This section finds the biaxial strain in the (001) plane that gives TiNb3O8 (Immm) a density of 5.774 g/cm³, within 0.010 g/cm³. All runs used r2SCAN as implemented in VASP. Only -3, -2, -1 and 0 % are available as settings for the runs.

At 0 %, the result is 5.493 g/cm³.

It is known that stretching a crystal usually lowers its density. The result so far was too low, so the next setting was −2 %. This gave 5.672 g/cm³.

The linear estimate is −3.1 %. The nearest setting we can use is −3 %. It gives 5.767 g/cm³.

This meets the target within the tolerance. The search required three runs.